At which pressure does the Poisson's ratio of AlAs (zinc blende) come to 0.283? The answer is found by calculations with PET-OMAD-S in UPET 0.3.1. A deviation of up to 0.001 is accepted. Only the settings 0, 0.5, 1, 1.5 and 2 GPa are available for runs.

A first calculation is made at 0 GPa. It returns 0.271.

With 1 GPa, the second run gives 0.283. It is chosen because the first run, made at the end of the range, gave a value that is too low. Only one side of the range was left to search.

The result matches the target of 0.283 within the tolerance. No further runs are needed.